**Finding the pressure that gives TaAl3 (I4/mmm) a wanted lattice parameter a**

The question is which pressure gives TaAl3 (I4/mmm) a lattice parameter a of 3.7589 Å, to within 0.0060 Å, and it is answered by PBEsol calculations in Quantum ESPRESSO 7.5. Here the available settings are 0, 4, 8 and 16 GPa, and results exist for no others.

A first calculation at 0 GPa yields 3.8262 Å. As the value we have is too high, we use the fact that pressure usually shortens the lattice parameters to decide where to go next. This points to 4 GPa, for which the calculation gives 3.7926 Å. On a straight line through the last two points, the target lies at about 8.0 GPa. The closest setting we can use is 8 GPa, and there the result is 3.7622 Å. The result agrees with 3.7589 Å to within the tolerance, and no further runs are needed.